For MgHgPb2As4 (I-4), the task is to tune the biaxial strain in the (001) plane until the volume per atom is 29.34 Å³ to within 0.01 Å³. The calculations were done with TM in VASP. For reference, the setup only allows runs at -0.5, 0, +0.5 and +1 %.

First run: 0 %, giving 29.24 Å³. As the value is too low and stretching a crystal usually gives it more volume, the search shifts to +1 %. That run gave 29.42 Å³. The linear estimate from the last two runs is about +0.56 %. I used the nearest available setting, +0.5 %, and got 29.33 Å³. That sits within the tolerance of the target, so no further runs are needed. Total: three runs.